For Ni2AuIr (Pmmm), the aim is a lattice parameter b of 3.6067 Å, within 0.0010 Å. The pressure is varied, and each setting is calculated with SevenNet-0 in SevenNet 0.13.0. Calculations are available only at 0, 1.5, 3 and 4.5 GPa.

At 4.5 GPa, the first calculation gives 3.5906 Å. Because pressure usually shortens the lattice parameters, the search can respond to a value that is too low in a definite way. It continues with 1.5 GPa. That run gives 3.6062 Å. This meets the target of 3.6067 Å within the tolerance. Two runs were needed in total.